### Matching a set effective hole mass within crystals of three elements

Which of these 10 crystals of three elements has an effective hole mass of 1.464 mₑ, within 0.050 mₑ? We find out by calculating one candidate after another with vdW-DF-cx in VASP 6.6.1. All structures were first relaxed with PBE. The calculations here then started from them. Here is the band gap of each candidate, known from earlier calculations:

<table>
<tr><th>candidate</th><th>band gap (eV)</th></tr>
<tr><td>HfSiC2 (P6_3mc)</td><td>1.02</td></tr>
<tr><td>Zn4BeS5 (I-4m2)</td><td>2.35</td></tr>
<tr><td>Al5As2P3 (Imm2)</td><td>1.41</td></tr>
<tr><td>MgGeO2 (C2/m)</td><td>2.42</td></tr>
<tr><td>PbTiO3 (P4mm)</td><td>1.91</td></tr>
<tr><td>K4NaCl5 (C2/m)</td><td>5.12</td></tr>
<tr><td>MgZnO2 (Cm)</td><td>1.89</td></tr>
<tr><td>Mg2Zn3O5 (R3m)</td><td>1.31</td></tr>
<tr><td>Zn3Te2Se (Cmc2_1)</td><td>0.88</td></tr>
<tr><td>Zn4BeTe5 (I-4m2)</td><td>1.35</td></tr>
</table>

Earlier results for crystals of three elements show that those with a larger band gap mostly have a larger effective hole mass. That guides the choice here. Mg2Zn3O5 first. Its effective hole mass is 0.808 mₑ. Below target. Next is MgGeO2, with a larger band gap of 2.42 eV. Result: 1.454 mₑ. So this is the crystal we were looking for.